Calculations with LAK in VASP are used to find the strain along [0001] under uniaxial stress that gives ZnTe (P6_422) a minimum direct gap of 1.055 eV, with a tolerance of 0.007 eV. Runs are available at 0, +0.75, +1.5 and +2.25 % and at no intermediate or further settings.

The run at 0 % is the first and gives 0.963 eV. The first run used a setting at one end of the available range, and the result was too low. Only settings on one side are therefore left, and +1.5 % was run next. It gave 1.053 eV. This is within the tolerance, so the search ends after two runs.